## Search over the pressure for a specified change in volume per atom in Ni3Cu (Cu3Au type)

This workflow searches for the pressure that brings the change in volume per atom of Ni3Cu (Cu3Au type) to -1.003 % (tolerance 0.100 %). Each run is an r2SCAN calculation in the unnamed code. The workflow supports runs at the following settings only: 2, 4, 6 and 8 GPa.

The first run, at 6 GPa, gives -2.683 %. The value is below the target. With only one point, the direction is not yet known, so the next run is at 8 GPa, giving -3.491 %. Drawing a straight line through the two most recent points suggests about 1.8 GPa. The closest setting that can be used is 2 GPa, yielding -0.943 %. As this falls within the tolerance, the search is complete after three runs.